To find a crystal with a density of 12.5 g/cm³, within 0.3 g/cm³, among 11 crystals that contain iron, we calculate the density of the candidates one by one, with EAM in LAMMPS.

Each candidate's mean atomic mass is known in advance. Here they are.

| candidate | structure | mean atomic mass (u) |
|---|---|---|
| FeCo2Ni3 | P4mm | 58.3 |
| FePt3 | R-3m | 160.3 |
| FeCo4Pt3 | I4/mmm | 109.6 |
| FeNi2Pt | Pmmm | 92.1 |
| FePd3Pt4 | P-4m2 | 144.4 |
| FeCoNiPt | Imm2 | 92.1 |
| TaFe2 | P6_3/mmc | 97.5 |
| FeNiPt | Imm2 | 103.2 |
| FeMo7 | Im-3m | 90.9 |
| Fe7Ni | Cmmm | 56.2 |
| Fe6AgPt | P4/mmm | 79.8 |

In earlier results for crystals that contain iron, the mean atomic mass and the density mostly rise together: a higher mean atomic mass tends to come with a higher density. This informs which candidate we take.

First we calculate FeCo4Pt3 and obtain 14.8 g/cm³.

Since the value is too high, we pick a candidate with a lower mean atomic mass. That is FeMo7, at 90.9 u, which yields 9.9 g/cm³.

From a linear estimate based on the last two results, the target lies at a mean atomic mass of about 100.8 u. The nearest remaining candidate, FeNiPt with 103.2 u, gives 14.4 g/cm³.

The straight line through the two most recent results meets the target at a mean atomic mass near 98.0 u. So TaFe2 is next, at 97.5 u, and it gives 12.4 g/cm³.

This is the crystal we were looking for, and the search ends here.